At which pressure does the mean nearest-neighbour distance of CdS (P6_3mc) reach 2.518 Å, within 0.001 Å? We answer this with PET-OMat-S+D3(BJ) calculations in UPET. The choice is limited to 0, 0.5, 1 and 1.5 GPa. A run at a setting in between is not possible.

The first setting is 0 GPa. It gives 2.539 Å.

With the value too high, and knowing that pressure usually brings the atoms closer together, we choose 0.5 GPa. This run gives 2.531 Å.

By a straight line through the last two runs, the target lies near 1.31 GPa. The nearest setting is 1.5 GPa. It yields 2.518 Å.

The value matches 2.518 Å within the tolerance, and no further run is needed.

All runs described above are listed here in order.

| pressure (GPa) | mean nearest-neighbour distance (Å) |
|---|---|
| 0 | 2.539 |
| 0.5 | 2.531 |
| 1.5 | 2.518 |